Adjusting the strain along [001] under uniaxial stress until VCu3S4 (P-43m) has the required band gap

Which strain along [001] under uniaxial stress puts the band gap of VCu3S4 (P-43m) at 0.911 eV, within 0.006 eV? Calculations with LDA in GPAW with local orbitals settle it. Geometries come from an earlier relaxation with PBEsol. Runs are only available at 0, +1.2, +2.4 and +3.6 %.

First run at 0 %, result 0.993 eV.

The value from the first run, at the edge of the available settings, is too high. That leaves one direction only, and +2.4 % gives 0.914 eV. That is within the tolerance, so the search stops here.